The aim is to find the strain along [111] under uniaxial stress that brings the band gap of MgO (rock salt) to 4.517 eV, with a tolerance of 0.010 eV. Runs were done with PBEsol in Quantum ESPRESSO 7.5. Only a fixed set of settings can be used for the runs, namely 0, +0.5, +1 and +1.5 %.

The initial run was done at 0 % and yields 4.635 eV. The first run was made at an extreme of the available settings, and its result was too high. Only settings on one side therefore remain, so +1 % was tried next. This gave 4.536 eV. The direction was correct but the step was too short. At +1.5 %, further along, 4.484 eV is obtained. Between the adjacent settings +1 % and +1.5 %, the result passes through the target of 4.517 eV, but both values miss it by more than the tolerance. The best available setting is therefore +1 %, with 4.536 eV. A linear estimate puts the crossing at about +1.18 %.